**Finding the biaxial strain in the (001) plane at which Ba2TiSnO6 (Pmm2) reaches a target mean nearest-neighbour distance**

Find the biaxial strain in the (001) plane at which Ba2TiSnO6 (Pmm2) has a mean nearest-neighbour distance of 2.1480 Å, within 0.0020 Å. The runs use PBE in VASP. The available settings are limited to -2, -1, 0, +1 and +2 %.

Start at -2 %: the result is 2.1290 Å. So far the result is too low, and stretching a crystal usually moves its atoms apart. This points to -1 %, which gives 2.1408 Å. The last two runs, joined by a straight line, meet the target at about -0.4 %. At 0 %, the nearest setting, the result is 2.1494 Å. This is within the tolerance, and the search stops here, after three runs.